Screening of crystals of space group I-4m2 that contain sulfur for a given bulk modulus

We sought the crystal among 10 crystals of space group I-4m2 that contain sulfur whose bulk modulus is 79.2 GPa, within 0.9 GPa. The bulk modulus was calculated for one candidate at a time with PBEsol in VASP. The following table reports, for each candidate, the mean nearest-neighbour distance obtained in earlier calculations.

```
candidate   mean nearest-neighbour distance (Å)
Mg3Be2Se4S                               2.3809
Zn2BeSeS2                                2.2522
Mg2CdS3                                  2.4583
Mg3Hg2S5                                 2.4768
Ga2CuAsS2                                2.3210
Be2Cd3Se4S                               2.4214
Ga2CuPS2                                 2.2980
Zn3Te2S                                  2.4962
BeCd2Te2S                                2.5060
Zn2Cd3TeS4                               2.4520
```

Earlier results for crystals of space group I-4m2 that contain sulfur show that those with a larger mean nearest-neighbour distance mostly have a lower bulk modulus. This trend guides the choice of candidates. Be2Cd3Se4S was calculated first and gave a bulk modulus of 63.3 GPa. To raise the result, the next candidate needed a smaller mean nearest-neighbour distance. Ga2CuAsS2, with 2.3210 Å, gave 79.0 GPa. It is therefore the crystal that was looked for. The search required two runs.